Calculations with PBEsol+SOC in VASP were used to determine at which biaxial strain in the (001) plane the band gap of SnO2 (rutile) comes to 0.995 eV, within 0.007 eV. Before these calculations, all structures were relaxed with PBEsol. Runs are available at -1.5, -1, -0.5 and 0 % and at no other settings, which means the setting in question can only be one of these.

The search begins at 0 %, where the result is 0.905 eV. The first run sat at one end of the available settings, and its value came out too low. That left settings on one side only, so the search moved to −0.5 %, which gave 0.949 eV. A linear estimate from the last two results places the target near −1.02 %. The closest setting available is −1 %, where the value is 0.996 eV. The result is within the tolerance of the target, which concludes the search.